To find which of 13 crystals of three elements had an elastic constant C33 of 238 GPa (tolerance 10 GPa), I calculated the elastic constant C33 candidate by candidate using MACE 0.3.16 with MACE-MPA-0+D3(BJ). Earlier calculations had given the mean nearest-neighbour distance for every candidate, listed below.

| candidate | structure | mean nearest-neighbour distance (Å) |
|---|---|---|
| ScInO3 | R3c | 2.08 |
| SiGe5N8 | R-3m | 1.91 |
| Ge2CO2 | I-4m2 | 1.86 |
| LuScO3 | R32 | 2.12 |
| MgSn3O4 | P4mm | 2.14 |
| ScGaO3 | R32 | 2.00 |
| BiSbI6 | P312 | 3.04 |
| MgSn3O4 | I4mm | 2.09 |
| MoSeS | P-3m1 | 2.45 |
| GaAlSb2 | P-4m2 | 2.65 |
| BiAsTe2 | P3m1 | 2.95 |
| In4Se3S | R3m | 2.63 |
| In2AsP | R3m | 2.58 |

Among crystals of three elements, earlier results showed mean nearest-neighbour distance and elastic constant C33 mostly moving in opposite directions: a larger mean nearest-neighbour distance usually meant a lower elastic constant C33. This guided the choice. The first candidate was BiSbI6, and its elastic constant C33 came out as 13 GPa. The result was below the target, so the next candidate needed a smaller mean nearest-neighbour distance. I chose In2AsP (2.58 Å), which gave 112 GPa. A linear estimate from the previous two results put the target at a mean nearest-neighbour distance near 1.99 Å. Next was ScGaO3, whose mean nearest-neighbour distance of 2.00 Å was the closest left, and it came out at 270 GPa. Joining the last two results with a straight line gave about 2.12 Å for the mean nearest-neighbour distance needed. I picked LuScO3 (2.12 Å), the nearest one left, and got 232 GPa. That matched the target of 238 GPa within the tolerance, which made this crystal the answer.